A crystal with a chosen minimum direct gap, picked from crystals that contain gallium

Search over 10 crystals that contain gallium for a minimum direct gap of 1.931 eV, within 0.080 eV. Method: LDA (VWN). Program: FLEUR. One candidate per run. Structures were relaxed with PBEsol before these calculations. The mean atomic mass is known for all candidates and is given here.

| candidate | structure | mean atomic mass (u) |
|---|---|---|
| GaInN2 | P3m1 | 53 |
| AlGaO3 | R3c | 29 |
| ScGaO3 | P6_3/mmc | 33 |
| GaAlN2 | P4/mmm | 31 |
| ScAl2GaN4 | R3m | 28 |
| Ga3InP4 | Cm | 56 |
| GaAgO2 | P6_3/mmc | 52 |
| Al2GaP3 | P3m1 | 36 |
| LuGa2InO6 | P-3m1 | 53 |
| AlGaCu2O4 | P-3m1 | 36 |

For crystals that contain gallium, earlier results indicate that the minimum direct gap is mostly smaller where the mean atomic mass is higher. The search uses this to decide which candidate to try. The first candidate is GaInN2. Its minimum direct gap is 0.369 eV. The result is below the target. Al2GaP3 has a lower mean atomic mass (36 u) and is tried next. It gives 1.924 eV. This is the crystal searched for. The search ends.